The question is at which share of Ga replaced by Sc the lattice parameter a of GaInCu2O4 (P-3m1) reaches 3.2895 Å, within 0.0070 Å. I answer it with MACE-MPA-0 calculations in MACE. Keep in mind that the setup allows 0, 33.3, 66.7 and 100 % and nothing else.

At 0 %, the first run comes out at 3.2026 Å. A value below the target came from the very first run, which used an extreme setting. Only the settings on the opposite side are left, and 66.7 % is tried next, giving 3.2700 Å. A straight line through the last two results points to about 86 %. I run 100 %, the closest setting available, and it gives 3.3041 Å. Although 3.2895 Å falls between the results for the neighbouring settings 66.7 % and 100 %, neither of them comes within the tolerance, so the search ends without a match. Of the two, 100 % comes closest with 3.3041 Å, and interpolating linearly between them puts the target near 86 %.